Using PBEsol in CP2K, we search for the biaxial strain in the (001) plane at which the density of Ba2ZrTiO6 (P4mm) comes to 6.04 g/cm³, allowing a deviation of 0.02 g/cm³. Our calculations admit no settings other than -3, -1.5, 0, +1.5 and +3 %.

The search opens with a run at +1.5 %. It yields 5.94 g/cm³. So far the value is too low. Given that stretching a crystal usually lowers its density, the search turns to -1.5 %, where the calculation yields 6.16 g/cm³.

A straight line through the last two runs reaches the target at about +0.1 %. The nearest available setting is 0 %, and it gives 6.05 g/cm³. This meets the target 6.04 g/cm³ within the tolerance and ends the search after three runs.